### Searching crystals that contain aluminium for a given elastic constant C44

To find which of 13 crystals that contain aluminium reaches an elastic constant C44 of 21 GPa (within 4 GPa), I ran SevenNet-0 in SevenNet on one candidate after another.

Here is the mean nearest-neighbour distance for each candidate, taken from earlier calculations:

```
candidate   structure  mean nearest-neighbour distance (Å)
TiAl2Ir         I-4m2                                2.757
LaAl2BiO6       P-3m1                                1.980
LaLuAl2O6       P-3m1                                1.953
Al3SbAs2         P3m1                                2.496
ZrAlC2           R-3m                                2.235
Ba2TaAlO6       Fm-3m                                2.173
ZrHfAl4C5         R3m                                2.092
HfAlC2           R-3m                                2.213
Y3AlO6             R3                                2.058
Al6CuPt2       I4/mmm                                2.539
Al3CoCu          P3m1                                2.428
ScAlSnPbO6         R3                                2.046
NbAlPb2O6      P4/mmm                                2.108
```

Among crystals that contain aluminium, a larger mean nearest-neighbour distance has mostly gone with a lower elastic constant C44 in earlier results. I relied on that when picking candidates.

I started with ZrAlC2, which gives 83 GPa.

Since the value is too high, the next choice is TiAl2Ir, whose mean nearest-neighbour distance is larger at 2.757 Å. The result is 21 GPa.

That matches 21 GPa, so this is the crystal I was after, found in two runs.